# Finding a crystal with a specified volume per atom among crystals of three elements

Which of 12 crystals of three elements reaches a volume per atom of 33.517 Å³, within 0.900 Å³? We answer by computing candidates in turn with r2SCAN in VASP.

For guidance, the known mean atomic mass of each candidate appears below.

```
candidate     structure  mean atomic mass (u)
BaSnO3             I4/m                  60.8
Sn3TeSe2           P2/m                 106.9
CaMgSi     half-Heusler                  30.8
MgCuO2              R3m                  30.0
Ti4VN5             R-3m                  31.2
HfSn3S8           I-42m                  65.9
Na4CuO3              Cc                  25.4
HgPb3Te4          Pm-3m                 166.6
InPO4              Pnma                  35.0
CsZnSb            P-6m2                 106.7
GaInBi2          P4/mmm                 150.6
HfWN               P31m                 125.4
```

The choice of candidates follows a trend in earlier results for crystals of three elements. There, a higher mean atomic mass mostly comes with a larger volume per atom.

We start with BaSnO3, which gives 16.850 Å³.

The result is too low. We therefore pick a crystal with a higher mean atomic mass: GaInBi2, at 150.6 u. It gives 27.473 Å³.

The value lies below the target, so we move to a higher mean atomic mass. HgPb3Te4 has 166.6 u and gives 33.354 Å³.

This lies within the tolerance, so this crystal is the one looked for.